The target is a band gap of 0.946 eV for WTeS (Cm), within 0.008 eV, and the variable to adjust is the strain along [100] under uniaxial stress. Each run was a calculation with r2SCAN+D3(BJ) in the unnamed plane-wave code. The geometries come from an earlier relaxation with PBE+D3(BJ). The calculations were limited to the settings -2.4, -1.6, -0.8 and 0 %. Any answer therefore refers to one of these values rather than to a point in between.

I started at 0 %, which gives 0.997 eV. The first run used the setting at one end of the available range, and the value it gave was too high. This meant that only the settings on one side of it were left to try, so the next run used -1.6 %, which gave 0.925 eV. A linear estimate from the last two runs puts the target at roughly -1.13 %, so the next run was at -0.8 %, the closest setting available. It gives 0.963 eV. Although 0.946 eV falls between the results for the adjacent settings -1.6 % and -0.8 %, neither result is within the tolerance, so no suitable setting was found. The best available is -0.8 %, which gives 0.963 eV. A linear estimate between the two places the target at about -1.16 %.